We look for the thickness of a film with (11-20) faces at which HfMoN2 (P-6m2) has a surface energy of 2.365 J/m², within 0.009 J/m², using r2SCAN calculations in GPAW. Calculations are available only at the following settings: 4.4, 5.9, 7.3 and 8.8 Å.

A first calculation at 8.8 Å yields 2.329 J/m². The opening run took the outermost setting and fell short of the target. This leaves a single direction open. Moving to 5.9 Å gives 2.399 J/m². The results at 5.9 Å and 8.8 Å enclose the target. A run at 7.3 Å gives 2.370 J/m². With this value inside the tolerance, no further runs are needed.